Setting the share of Ga replaced by B so that AlGa3P4 (P-43m) has the required Young's modulus

Problem: at which share of Ga replaced by B does the Young's modulus of AlGa3P4 (P-43m) reach 155.9 GPa, to within 6.0 GPa? This is answered by calculations with PBE in CP2K. The available settings are 0, 33.3, 66.7 and 100 %. Runs cannot be performed anywhere else.

Starting at 0 %, the calculation gives 119.8 GPa. Since the first run was already at an end of the range and came out too low, all remaining settings lie on one side. 33.3 % is next and gives 153.0 GPa. This falls within the tolerance, which ends the search.